We want to find the biaxial strain in the (10-10) plane at which Ti2O3 (R-3c) has a mean nearest-neighbour distance of 1.9824 Å, to within 0.0005 Å. The calculations are done with LDA in CP2K. Keep in mind that calculations are possible at -0.5, 0, +0.5 and +1 % and at no other settings.

We start at +0.5 % and obtain 1.9802 Å. Known from physics: stretching a crystal usually moves its atoms apart. With the current value too low, the search moves to +1 % and obtains 1.9821 Å. The result is within the tolerance, which completes the search. In total we made two runs.